The question addressed here is at which pressure the band gap of Pb2TeSe (R-3m) comes to 0.592 eV within 0.005 eV. Calculations with AM05 in SIESTA 5.4.2 provide the answer. Calculations are available only at the settings 0, 0.5, 1 and 2 GPa.

The first run, at 0 GPa, gives 0.618 eV. The value from the first run, made at the end of the available range, is too high. The search accordingly moves to the settings that remain on one side, beginning with 0.5 GPa, which gives 0.592 eV. This is within the tolerance, and the search ends after two runs.